Finding a crystal with the wanted minimum direct gap among crystals of four elements

Which of these 13 crystals of four elements has a minimum direct gap of 2.16 eV, within 0.08 eV? I calculated the minimum direct gap with PBE in Quantum ESPRESSO, one candidate at a time. All structures come from an earlier relaxation with rev-vdW-DF2.

This table gives the mean atomic mass of each candidate, known before the search.

```
candidate          mean atomic mass (u)
LaTaPb2O6 (Pmm2)                   83.0
GeBi2Te3Se (R3m)                  136.1
CaCdSnO3 (P4mm)                    53.2
VSn2SbO6 (Amm2)                    50.6
GeBi2As2I2 (R-3m)                 127.7
AlB3PN3 (Imm2)                     16.6
GeBi2Te2Se2 (R3m)                 129.1
Mo4Te5SeS2 (Pm)                    97.1
NbSn2SbO6 (Amm2)                   54.8
TaSn2BiO6 (Pmm2)                   72.3
GeBiSb3Te7 (P3m1)                 128.3
WMo3Te6Se2 (P3m1)                 116.3
TaPb2BiO6 (Pmm2)                   90.0
```

The choice follows a trend seen earlier among crystals of four elements, where a higher mean atomic mass mostly goes with a smaller minimum direct gap.

I started with TaPb2BiO6, which gives 1.68 eV. Below the target, so I went to a lower mean atomic mass. NbSn2SbO6 (54.8 u) gives 1.33 eV. The result for NbSn2SbO6 moved away from the target, against the rule of thumb, so mean atomic mass is not all that counts. I continued the search. Since the result is below the target, I picked AlB3PN3, with a lower mean atomic mass of 16.6 u. Its result is 2.19 eV. This crystal is the match, and the search is finished after three runs.